### Screening crystals that contain copper by minimum direct gap: a guide for beginners

Our question is which of 15 crystals that contain copper has a minimum direct gap of 2.860 eV, allowing a tolerance of 0.100 eV. We calculate the minimum direct gap with SCAN in GPAW, one candidate after another. The geometry of each crystal was taken from a previous relaxation, which used PBE as its method.

For each candidate the mean atomic mass is known in advance, as the following table shows.

```json
[
  {"candidate": "AlCuO2", "structure": "P6_3/mmc", "mean atomic mass (u)": 31},
  {"candidate": "CuScO2", "structure": "P6_3/mmc", "mean atomic mass (u)": 35},
  {"candidate": "AlCuO2", "structure": "R-3m", "mean atomic mass (u)": 31},
  {"candidate": "AlGaCu2O4", "structure": "P-3m1", "mean atomic mass (u)": 36},
  {"candidate": "InCuO2", "structure": "P6_3/mmc", "mean atomic mass (u)": 53},
  {"candidate": "CuCl", "structure": "zinc blende", "mean atomic mass (u)": 49},
  {"candidate": "AlInCu2S4", "structure": "I-4", "mean atomic mass (u)": 50},
  {"candidate": "In3Cu5O4", "structure": "Pm", "mean atomic mass (u)": 61},
  {"candidate": "NaLi2TiCuSe4", "structure": "P-42m", "mean atomic mass (u)": 52},
  {"candidate": "GaCuSe2", "structure": "I-42d", "mean atomic mass (u)": 73},
  {"candidate": "GaCuO2", "structure": "P6_3/mmc", "mean atomic mass (u)": 41},
  {"candidate": "ScGaCu2O4", "structure": "P-3m1", "mean atomic mass (u)": 38},
  {"candidate": "Sc3CuTe2S3", "structure": "P-62m", "mean atomic mass (u)": 61},
  {"candidate": "Lu3CuTe2S3", "structure": "P-62m", "mean atomic mass (u)": 104},
  {"candidate": "GaInCu2O4", "structure": "P-3m1", "mean atomic mass (u)": 47}
]
```

To choose among the candidates, we rely on earlier results for crystals that contain copper. In those, a higher mean atomic mass has mostly been accompanied by a smaller minimum direct gap.

For AlInCu2S4, the first candidate, the result is 0.972 eV. Since the result is too low, the next candidate should have a lower mean atomic mass. AlCuO2 (P6_3/mmc), at 31 u, gives 2.892 eV. That is close enough to 2.860 eV, which makes this crystal the one we wanted. We needed two runs to find it.